Among 13 crystals of three elements, which one has an effective electron mass of 0.438 mₑ, within 0.020 mₑ? I find out with PBE calculations in VASP 6.6.1, one crystal at a time. Earlier calculations give the band gap for each candidate, as listed here.

| candidate | structure | band gap (eV) |
|---|---|---|
| NaYbTe2 | R-3m | 1.26 |
| NaAlS2 | P3m1 | 0.68 |
| TiPtSi | half-Heusler | 0.88 |
| BaTeO4 | I4_1/a | 2.51 |
| K5Sr2P3 | Fmmm | 0.43 |
| NaAgSe | I4/mmm | 1.50 |
| Al6BiSb5 | P-4m2 | 0.90 |
| GaIn5P6 | Pm | 0.47 |
| K4SnS4 | P-43m | 1.81 |
| Zn5SeS4 | R3m | 1.46 |
| MgWO4 | I4_1/amd | 4.50 |
| Ga7AsP6 | R3m | 1.15 |
| AlBN2 | P-6m2 | 2.70 |

I choose the candidates using a trend from earlier results: among crystals of three elements, the effective electron mass is mostly larger where the band gap is larger. For MgWO4, the first candidate, I get an effective electron mass of 1.832 mₑ. Since the value is too high, I move to Ga7AsP6, whose band gap is smaller at 1.15 eV. The result is 0.090 mₑ. A straight line through the last two results puts the target at a band gap of about 1.82 eV. Of the candidates left, K4SnS4 comes nearest (1.81 eV), and it gives 0.419 mₑ. With this result I have found the crystal I was looking for.